## Screening crystals that contain aluminium for a target transverse speed of sound

Among 14 crystals that contain aluminium, a crystal with a transverse speed of sound of 3.3 km/s, within 0.1 km/s, was sought. Candidates were calculated one after another with MACE-MPA-0 in MACE.

The table below lists the volume per atom of the candidates, as obtained in earlier calculations.

| candidate | structure | volume per atom (Å³) |
|---|---|---|
| La3Al2RuO9 | P4/mmm | 11.6 |
| Mg2AlInO5 | P6_3/mmc | 11.7 |
| Al2B2Sb3P | Fmm2 | 21.2 |
| Al2InN3 | P3m1 | 12.2 |
| AlGa2As2P | Pm | 22.6 |
| Al3Co2Ir | P-3m1 | 12.4 |
| BaTiAl2O6 | R-3 | 14.0 |
| Ti3Al8Mo | Amm2 | 15.6 |
| AlIn5P6 | Cm | 25.6 |
| Al3SbAs2 | I-4m2 | 25.3 |
| AlGaO3 | R32 | 9.3 |
| AlCo2Rh | Pmmm | 12.4 |
| Al2CoNi3 | P4mm | 11.6 |
| Zr2AlRu3 | P-3m1 | 16.2 |

For crystals that contain aluminium, a larger volume per atom had mostly coincided with a lower transverse speed of sound in earlier results, so candidates were selected with this in mind. Starting with Al3SbAs2, the transverse speed of sound was found to be 2.8 km/s. This was too low, so a crystal with a smaller volume per atom was tried next: Al2B2Sb3P, with a volume per atom of 21.2 Å³. It gave 2.4 km/s. The calculation for Al2B2Sb3P did not follow the rule of thumb and led away from the target, so the volume per atom was not the only factor. Further candidates were then tried. To bring the value up, the search moved to a smaller volume per atom: Al3Co2Ir, with 12.4 Å³, gave 3.5 km/s. A linear estimate from the last two results put the target near a volume per atom of 14.0 Å³. The closest remaining candidate was BaTiAl2O6 (14.0 Å³), which gave 3.3 km/s. This crystal therefore matched the target of 3.3 km/s, and the search was complete after four runs.